# Step by step: reaching a chosen uniaxial stress in SiSnC2 (P6_3mc) by changing the strain along [11-20] under uniaxial stress

We want to find the strain along [11-20] under uniaxial stress at which SiSnC2 (P6_3mc) has a uniaxial stress of -1.8 GPa, allowing 0.3 GPa either way. Each run is a calculation with SevenNet-l3i5 in SevenNet. Runs are available at -1.5, -0.75, +0.75 and +1.5 % and at no other settings.

To begin, we try +1.5 %. The result is 3.4 GPa.

Our current value is too high. Because more stretching needs more tensile stress, the next run uses -0.75 %, and the result is -1.7 GPa. We are now close enough to the target of -1.8 GPa, and the search is complete after two runs.